## Selecting from crystals that contain oxygen by elastic constant C11

Here the search runs over 8 crystals that contain oxygen, seeking an elastic constant C11 of 308.44 GPa within 9.00 GPa. We compute one candidate at a time, with WC in Quantum ESPRESSO. For reference, the table below lists the mean nearest-neighbour distance of every candidate, taken from earlier calculations.

| candidate | mean nearest-neighbour distance (Å) |
|---|---|
| RbAlO2 (Fd-3m) | 2.1430 |
| SrZrO3 (cubic perovskite) | 2.2390 |
| TiGeO3 (cubic perovskite) | 2.0806 |
| SrSnO3 (cubic perovskite) | 2.2012 |
| CsAlO2 (Fd-3m) | 2.1610 |
| SrHfO3 (cubic perovskite) | 2.2258 |
| KAlO2 (Fd-3m) | 2.1345 |
| Ag2O (Pn-3m) | 2.0391 |

For crystals that contain oxygen, previous results suggest that the elastic constant C11 is mostly higher where the mean nearest-neighbour distance is larger. The choice is guided by this.

The first candidate is SrHfO3, with an elastic constant C11 of 367.20 GPa.

Too high. The next candidate, SrSnO3, has a smaller mean nearest-neighbour distance (2.2012 Å) and gives 307.82 GPa.

That matches 308.44 GPa within the tolerance, so this crystal is the one sought, found after two runs.